**Which of the crystals with the cubic Laves structure has the bulk modulus we want**

The question is which of 10 crystals with the cubic Laves structure reaches a bulk modulus of 41.30 GPa, give or take 6.00 GPa. Each candidate gets its own r2SCAN calculation in the unnamed code. From earlier calculations we already know the volume per atom for every candidate. The table lists them.

| candidate | volume per atom (Å³) |
|---|---|
| CaAl2 | 21.21 |
| ThNi2 | 16.04 |
| ZrZn2 | 16.47 |
| LaRh2 | 18.66 |
| SrAl2 | 23.52 |
| TiZn2 | 14.76 |
| ScIr2 | 16.60 |
| CsBi2 | 39.04 |
| ThPt2 | 19.78 |
| BaAl2 | 25.67 |

Here's a helpful pattern: among crystals with the cubic Laves structure, the volume per atom and the bulk modulus tend to move in opposite directions. A larger volume per atom mostly means a lower bulk modulus. Our first calculation is for ThNi2, and it gives 139.77 GPa. The value being too high, the search turns to BaAl2, which has a larger volume per atom (25.67 Å³). Its calculated value is 43.78 GPa. So this is the crystal we were looking for.